At what strain along [100] under uniaxial stress does the transverse strain of Si4GeSn2C5 (Pm) reach 0.19 %, within 0.02 %? We answer this with PBE calculations in VASP 6.6.1. Runs are limited to -1, -0.5, +0.5 and +1 %, and no intermediate settings are available.

The first run, at -0.5 %, gives 0.09 %. Physically, a crystal that is stretched in one direction usually shrinks across it. As the value so far is too low, the next run was made with -1 %, which yields 0.18 %. The target value is thus reached within the tolerance, and the search ends at this point.